For BaTiO3 (P4mm), we look for the biaxial strain in the (001) plane that brings the minimum direct gap to 2.020 eV, within 0.020 eV. The runs are done with PBEsol in VASP. Runs can only be done at -1.5, -0.75, 0, +0.75 and +1.5 %. Nothing in between is available.

Starting at 0 %, the calculation returns 2.167 eV. With the value too high and no trend from one run, the next calculation at +0.75 % gives 2.086 eV. Joining the last two results by a straight line gives about +1.36 % for the target. At +1.5 %, the nearest setting, the result is 2.011 eV. This meets the tolerance, which ends the search after three runs.